This section seeks the share of K replaced by Cs at which K6ZnSe4 (P6_3mc) attains a maximum zone-centre vibration frequency of 165 cm⁻¹, to within 1 cm⁻¹, using PET-OMat-S as implemented in UPET. Calculations are available only at 25, 50, 83.3 and 100 %, so the answer can be given only in terms of these settings.

The first setting tried is 83.3 %, which gives 150 cm⁻¹. The value lies below the target, but one run alone cannot show which way to go, and a second run at 25 % therefore follows. It gives 165 cm⁻¹. The result is thus within the tolerance, which concludes the search after two runs.